We search 12 crystals of space group C2/m for a Young's modulus of 20.9 GPa within 5.0 GPa, running SevenNet-0+D3(BJ) in SevenNet 0.13.0 for one candidate after another. The table lists the volume per atom of each candidate, taken from earlier calculations.

| candidate | volume per atom (Å³) |
|---|---|
| MgZnCl4 | 21.93 |
| ZnSnO3 | 12.90 |
| Rb2K3Cl5 | 28.20 |
| LuGaO3 | 12.92 |
| Sn2Se3S | 24.23 |
| BaZr2O5 | 15.49 |
| LuAlSi2O7 | 10.84 |
| Sr2ZnTeO6 | 12.73 |
| BiBr3 | 34.69 |
| ZnCdBr4 | 27.30 |
| Bi4Se3S3 | 26.98 |
| ScGaO3 | 11.91 |

Earlier results for crystals of space group C2/m show that those with a larger volume per atom mostly have a lower Young's modulus. This guides the choice of the next candidate.

1. Starting with LuAlSi2O7, we obtain a Young's modulus of 141.4 GPa.
2. Above the target, so the search turns to a larger volume per atom. ZnCdBr4, at 27.30 Å³, yields 23.0 GPa.

This is the crystal the search was looking for.